Which of 14 crystals of four elements has a minimum direct gap of 3.68 eV, within 0.10 eV? The minimum direct gap is calculated with G0W0@PBE in VASP, one candidate at a time. Relaxation of the structures had been done with r2SCAN in advance.

Already available for all candidates is the mean atomic mass:

```
candidate   structure  mean atomic mass (u)
CsPbBrCl2      P4/mmm                 98.18
MgZnCd2O4          Pm                 47.31
CaHfPb2O6        P4mm                 72.90
Al5GaAs2P4         Cm                 39.86
ZrHfPb2O6         R3m                 78.01
Al2GaB3N6        P3m1                 20.01
GaIn3As2P2       Pmm2                 78.25
ZrSn2PbO6       Fm-3m                 63.18
AlB2As2P         P3m1                 38.24
K2TaNbO6        Fm-3m                 44.80
ZrSi2GeO8         P-1                 29.00
GaInCu2O4       P-3m1                 46.95
BaCaZr2O6        Cmmm                 45.59
Li2AsPS6           Cm                 31.21
```

The selection was guided by earlier results for crystals of four elements, according to which those with a higher mean atomic mass mostly have a smaller minimum direct gap. The first candidate is CsPbBrCl2. Its minimum direct gap comes out as 2.88 eV. Too low. Next is ZrHfPb2O6, whose mean atomic mass is lower (78.01 u). Result: 3.73 eV. The crystal sought is therefore this one. No further candidates were examined.